**Degree of spin polarisation near the Fermi level as a selection criterion for crystals of space group P6/mmm**

The aim is to identify which of 11 crystals of space group P6/mmm has a degree of spin polarisation near the Fermi level of 63 % within 2 %. Candidates are calculated one after another with PBE in GPAW 26.7.0.

The following table lists the mean nearest-neighbour distance of every candidate, as known from earlier calculations.

| candidate | mean nearest-neighbour distance (Å) |
|---|---|
| LaFe3Sn2 | 2.7710 |
| LaFe3Si2 | 2.5152 |
| FeSi | 2.3958 |
| YCo5 | 2.5038 |
| LaNi5 | 2.5312 |
| FeSn | 2.6649 |
| CaNi5 | 2.5000 |
| TiGa2 | 2.6491 |
| Zn4FeCu | 2.5046 |
| LaRu3Sn2 | 2.7902 |
| YNi5 | 2.4951 |

For crystals of space group P6/mmm, it is known from earlier results that a larger mean nearest-neighbour distance is mostly accompanied by a lower degree of spin polarisation near the Fermi level. This trend is used to select the next candidate. As the first candidate, FeSn is calculated, and its degree of spin polarisation near the Fermi level comes out as 17 %. This result is below the target, so a crystal with a smaller mean nearest-neighbour distance is taken next: FeSi, whose mean nearest-neighbour distance is 2.3958 Å. It gives 61 %. This is within the tolerance around the target of 63 %, so this crystal is the one sought. The search is ended after two runs.